Which of 10 crystals of space group Cm has a minimum optical phonon frequency of 56.1 cm⁻¹, within 4.0 cm⁻¹? I calculate the minimum optical phonon frequency with PET-OMat-S in UPET 0.3.1, one candidate at a time. From earlier calculations I already know the bulk modulus of each candidate:

```
candidate    bulk modulus (GPa)
Al4GaSb5                   48.6
Nb3Si3C5                  210.1
GaIn3Sb3As                 41.2
Zr3Hf2MoN6                249.9
Al2In3As2P3                61.8
TiSiC2                    175.6
TaNbSb2                   130.6
NiIr2RuSi8                167.7
HfIn2GeO7                 116.7
BiSbTe2Se                   8.4
```

Among crystals of space group Cm, a higher bulk modulus mostly goes with a higher minimum optical phonon frequency, as earlier results show. This tells me which candidate to try. For Nb3Si3C5, the first crystal I calculate, the result is 142.6 cm⁻¹. To bring the value down, I go to a crystal with a lower bulk modulus: BiSbTe2Se (8.4 GPa). It gives 31.4 cm⁻¹. If I draw a straight line through the last two results, the target falls at a bulk modulus of about 53.2 GPa. The closest remaining candidate is Al4GaSb5, at 48.6 GPa, and it yields 55.4 cm⁻¹. This is the crystal I was looking for, so the search ends here.